## A search of crystals of space group P2_1/m for a prescribed effective electron mass

The aim is to identify, among 9 crystals of space group P2_1/m, a crystal with an effective electron mass within 0.02 mₑ of 0.14 mₑ. The effective electron mass is obtained with r2SCAN+D3(BJ) in the unnamed code for a single candidate at a time. For each of the candidates, the minimum direct gap is already known from previous calculations and is shown below.

```
candidate  minimum direct gap (eV)
SnH9C3Cl                      5.20
SiH9C3Cl                      6.47
La2Si2O7                      5.53
SrAgBiSe3                     1.29
Lu2Si2O7                      5.86
SnH9C3Br                      4.92
PbH9C3Cl                      4.14
Ga3InSe4                      1.22
GeSn2N4                       1.04
```

The choice follows a trend seen in earlier results for crystals of space group P2_1/m, in which a larger minimum direct gap mostly goes with a larger effective electron mass.

1. For La2Si2O7, the first candidate, the calculation yields 0.86 mₑ.
2. A smaller minimum direct gap is called for, as the last value was too high. For GeSn2N4, with a minimum direct gap of 1.04 eV, the calculation gives 0.15 mₑ.

This crystal is the one sought, and the search concludes after two runs.